Crystals of three elements with a desired band gap

Using VASP 6.6.1 with HSE06, we screen 13 crystals of three elements one by one for a band gap of 3.57 eV within 0.10 eV. The underlying crystal structures were obtained by relaxation with r2SCAN. Each candidate's mean atomic mass is available beforehand:

| candidate | mean atomic mass (u) |
|---|---|
| Pt4SeS3 (Pm-3m) | 119.43 |
| AlGa3P4 (P3m1) | 45.01 |
| Ga2In5As7 (R3m) | 88.43 |
| CdHg3S4 (Pm-3m) | 105.30 |
| SrCu2O3 (Cmmm) | 43.78 |
| Hf2N2O (P-3m1) | 80.20 |
| CsCdI3 (cubic perovskite) | 125.20 |
| ScInO3 (P6_3/mmc) | 41.55 |
| Hf2TeN2 (P-3m1) | 102.52 |
| ScOF (P2_1/c) | 26.65 |
| ZnPbS2 (P-4m2) | 84.17 |
| W2Mo4Si3 (C2) | 92.86 |
| ScIn5N6 (P31m) | 58.59 |

The choice is guided by earlier results for crystals of three elements: those with a higher mean atomic mass mostly have a smaller band gap. SrCu2O3 is tried first, with a band gap of 0.00 eV. Too low. A lower mean atomic mass is needed, so ScOF (mean atomic mass 26.65 u) is calculated, giving 6.38 eV. Linear estimation suggests a mean atomic mass of about 34.19 u. Among those left, ScInO3 (41.55 u) is closest, with a result of 3.55 eV. This crystal is the one sought, and the search ends.